The question addressed here is what share of Mg replaced by Zn gives MgF2 (P4_2/mnm) a band gap of 4.4 eV, to within 0.2 eV. Each step is a calculation with r2SCAN, carried out in the unnamed code. The available settings are limited to 0, 25, 50, 75 and 100 %.

A first calculation at 50 % returns 5.5 eV. The value is above the target. With only one point the direction is unclear, so 100 % is tried next, giving 4.3 eV. As this is close enough to the target of 4.4 eV, no further runs were needed.